Screening crystals of space group I4/mcm by their density

The task is to find, among 10 crystals of space group I4/mcm, a crystal with a density of 11.674 g/cm³, give or take 0.200 g/cm³. Calculations with LDA, carried out in VASP, are made for one candidate after another.

For each candidate, the mean atomic mass is known in advance, as shown in the following table.

```json
[
  {"candidate": "Ba3TiO5", "mean atomic mass (u)": 60},
  {"candidate": "In5Bi3", "mean atomic mass (u)": 150},
  {"candidate": "MgSb2", "mean atomic mass (u)": 89},
  {"candidate": "TlSe", "mean atomic mass (u)": 142},
  {"candidate": "Tl5Bi3", "mean atomic mass (u)": 206},
  {"candidate": "InSbSe2", "mean atomic mass (u)": 99},
  {"candidate": "CsPb2I5", "mean atomic mass (u)": 148},
  {"candidate": "KHF2", "mean atomic mass (u)": 20},
  {"candidate": "Ta2Ni", "mean atomic mass (u)": 140},
  {"candidate": "Fe2B", "mean atomic mass (u)": 41}
]
```

Since earlier results for crystals of space group I4/mcm show that a higher mean atomic mass mostly goes with a higher density, the mean atomic mass of each candidate serves as a guide in choosing which one to try.

1. Our first calculation is for Ba3TiO5, and it returns a density of 5.907 g/cm³.
2. The result falls short of the target. We therefore choose In5Bi3, with its higher mean atomic mass of 150 u, and the calculation gives 9.204 g/cm³.
3. Since the value lies below the target, we turn to a crystal with a higher mean atomic mass, namely Tl5Bi3 with 206 u, and obtain 11.707 g/cm³.

This is within the tolerance around the target of 11.674 g/cm³, so the crystal sought has been found.